Using VASP with PBEsol, a series of runs for Si3Ge2SnC2 (Pm) was made to locate the biaxial strain in the (010) plane that gives a volume per atom of 16.859 Å³ to within 0.040 Å³. Only the settings -1.6, -0.8, 0, +0.8 and +1.6 % were accessible in the calculations.

Starting at 0 %, the calculation yields 16.457 Å³. So far the result is too low, and stretching a crystal usually gives it more volume. The search therefore moves to +0.8 %, where the value is 16.648 Å³. The linear estimate based on the last two runs is about +1.68 %. Running at the nearest available setting, +1.6 %, yields 16.843 Å³. With this value inside the tolerance, the search is complete.